Density of TiVO4 (P-42_1m) as a function of biaxial strain in the (100) plane

Calculations with PBEsol in GPAW 26.7.0 were used to find the biaxial strain in the (100) plane that brings the density of TiVO4 (P-42_1m) to 4.432 g/cm³ within 0.010 g/cm³. Calculations are available only at -3, -1.5, 0, +1.5 and +3 %.

The first run, at 0 %, gives 4.473 g/cm³.

Because stretching a crystal usually lowers its density and the present value is too high, setting +3 % was taken next. It gave 4.376 g/cm³.

A straight line through the last two runs reaches the target at about +1.3 %. The nearest available setting is +1.5 %, which gives 4.426 g/cm³.

With this result inside the tolerance, the search is complete. It required three runs.